This section determines the strain along [010] under uniaxial stress that gives ZrHfTi2O8 (Pm) a mean nearest-neighbour distance of 1.9754 Å, within 0.0008 Å, from PBEsol calculations in VASP. The available settings are limited to -1.5, 0, +1.5 and +3 %.

A first run at 0 % gives a value of 1.9703 Å. The value falls short of the target. To find the direction, we run a second calculation at +1.5 %, which gives 1.9650 Å. A linear estimate from the last two runs places the target near −1.4 %. We run the closest available setting, −1.5 %, and obtain 1.9759 Å. The search therefore ends after three runs, since the result falls within the tolerance.